**Looking through films with (110) faces that contain palladium for the right surface energy**

This example shows how to search 10 films with (110) faces that contain palladium for a surface energy of 0.841 J/m², to within 0.040 J/m², by calculating the surface energy of one candidate at a time with PBE in GPAW 26.7.0. Earlier calculations provide the following values of the mean nearest-neighbour distance for the candidates.

```
candidate      crystal structure   film  mean nearest-neighbour distance (Å)
Ti2Pd(110)                I4/mmm  6.6 Å                                 2.68
CdPdO2(110)                 Pmna  3.5 Å                                 2.02
PdSi(110)                 P4/nmm  9.6 Å                                 2.46
Pd2SiGe(110)              P4/mmm  4.3 Å                                 2.54
NaScPd2(110)              P4/mmm  6.8 Å                                 2.80
ScZnAlPd(110)              F-43m  4.5 Å                                 2.63
NiPdSiGe(110)               Pmm2  7.1 Å                                 2.39
Pd(110)                      fcc  7.0 Å                                 2.71
Li2AlPd(110)               F-43m  4.3 Å                                 2.55
MnAlNiPd(110)               P4mm  4.2 Å                                 2.47
```

Earlier results for films with (110) faces that contain palladium show that those with a larger mean nearest-neighbour distance mostly have a higher surface energy. We use this to guide our choice.

The search starts with CdPdO2(110), for which we obtain 0.794 J/m². Since the value is too low, we look for a larger mean nearest-neighbour distance. PdSi(110) has 2.46 Å, and its result is 0.703 J/m². With PdSi(110), we have moved away from the target despite the rule of thumb. The mean nearest-neighbour distance alone does not decide the result, and we carry on searching. We are below the target, so we go to Pd2SiGe(110), whose mean nearest-neighbour distance is larger at 2.54 Å. This gives 0.640 J/m². For Pd2SiGe(110), the result moved away from the target, not towards it. The mean nearest-neighbour distance clearly does not tell the whole story, so the search goes on. Since the value is too low, we look for a larger mean nearest-neighbour distance. ScZnAlPd(110) has 2.63 Å, and its result is 1.163 J/m². Using a linear estimate from the last two results, the target should lie at a mean nearest-neighbour distance of about 2.57 Å. The nearest candidate left is Li2AlPd(110), at 2.55 Å, which gives 0.834 J/m². This is within the tolerance, so this crystal is the one we were looking for.